Candidates from a set of 9 crystals of space group Fm-3m that contain oxygen are calculated one at a time with r2SCAN+rVV10 in VASP 6.6.1, until one shows a minimum direct gap of 2.10 eV within 0.04 eV. The calculations start from structures relaxed with PBEsol.

The table collects the mean atomic mass of the candidates, which we know before starting.

```
candidate  mean atomic mass (u)
HfTiPb2O6                 73.68
Ba2TiSnO6                 53.72
HfTiSn2O6                 55.98
TaAlGe2O6                 44.92
Mg2HfTiO6                 37.10
BaSrTi2O6                 41.67
HfTiGe2O6                 46.76
Ba2ZrTiO6                 50.97
BaTi2PbO6                 53.63
```

The choice follows a trend from earlier results for crystals of space group Fm-3m that contain oxygen: those with a higher mean atomic mass mostly show a larger minimum direct gap.

We start with HfTiPb2O6, whose minimum direct gap comes out at 2.99 eV.

Being above the target, this points to a crystal with a lower mean atomic mass, and HfTiSn2O6, at 55.98 u, yields 2.12 eV.

This crystal is the one sought, and the search ends.